The share of S replaced by Se at which ZrTaSnS6 (single layer) reaches a target lattice parameter b

To find the share of S replaced by Se giving ZrTaSnS6 (single layer) a lattice parameter b of 19.963 Å (tolerance 0.006 Å), a series of PBE calculations was carried out in VASP 6.6.1. The settings open to calculation are limited to 0, 33.3, 66.7, 83.3 and 100 %.

Starting at 100 %, the result is 19.977 Å. A value above the target from the first run, taken at an end of the range, leaves only one direction open. Next in that direction is 83.3 %, with a result of 19.962 Å. The target is met at 83.3 %, where the value is 19.962 Å. The search took two runs.